**Setting the basal-plane product of resistivity and mean free path of ScB2 (P6/mmm) by adjusting the pressure**

I ask at which pressure the basal-plane product of resistivity and mean free path of ScB2 (P6/mmm) reaches 9.18 ×10⁻¹⁶ Ω m², within 0.02 ×10⁻¹⁶ Ω m², and answer this with PBE calculations in GPAW 26.7.0. I could only run calculations at 0, 3, 6 and 12 GPa, so the answer is restricted to these settings.

At 0 GPa, the first calculation yields 9.39 ×10⁻¹⁶ Ω m². I began at an extreme of the setting range and obtained a value above the target. That left settings on one side only, and I continued with 6 GPa, which yielded 9.18 ×10⁻¹⁶ Ω m². This is close enough to 9.18 ×10⁻¹⁶ Ω m² to meet the tolerance, and I stopped there.